The target is an effective electron mass of 1.00 mₑ for CrMoO6 (Amm2), with an accepted deviation of 0.01 mₑ. The required biaxial strain in the (001) plane is found from a series of r2SCAN calculations in VASP 6.6.1. No setting other than -1.5, -0.75, 0, +0.75 and +1.5 % can be used in a run.

The initial setting is 0 %, for which the calculation gives 0.96 mₑ. As the value falls short of the target and the direction of change is not yet known, a further run at +0.75 % is carried out. It yields 0.93 mₑ. From a linear estimate based on the last two results, the target is expected near -1.00 %. The closest setting that can be used is -0.75 %, where 1.00 mₑ is obtained. With this result inside the tolerance, the search is complete after three runs.